**Following the density of states near the Fermi level of TiMo (P2_1/m) as the thickness of a film with (001) faces changes, up to the target value**

The question here is at which thickness of a film with (001) faces the density of states near the Fermi level of TiMo (P2_1/m) reaches 1.25 states/eV per atom, within 0.02 states/eV per atom, and we answer it with PBE calculations in VASP 6.6.1. We're limited here, because the only settings available for a run are 5.1, 10.1, 15.2 and 20.2 Å.

Our opening run at 15.2 Å yields 1.30 states/eV per atom. That's above the target. Since one run can't tell us the direction, we add a run at 20.2 Å, which gives 1.26 states/eV per atom. That result is within the tolerance, and the search ends.